This section describes a search for the biaxial strain in the (001) plane that brings the density of LuAu (CsCl type) to 14.29 g/cm³, within a tolerance of 0.02 g/cm³. All runs used r2SCAN in GPAW. The setting can take only the values 0, +1, +2 and +3 %, and no other values were available for the calculations.

The first run, at 0 %, gives 14.34 g/cm³. Our value is too high. We know that stretching a crystal usually lowers its density, so the next setting to try is +1 %, and it yields 14.28 g/cm³. That result lies within the tolerance, so the search stops after two runs. By interpolation between the runs, the exact value of 14.29 g/cm³ corresponds to about +0.83 %.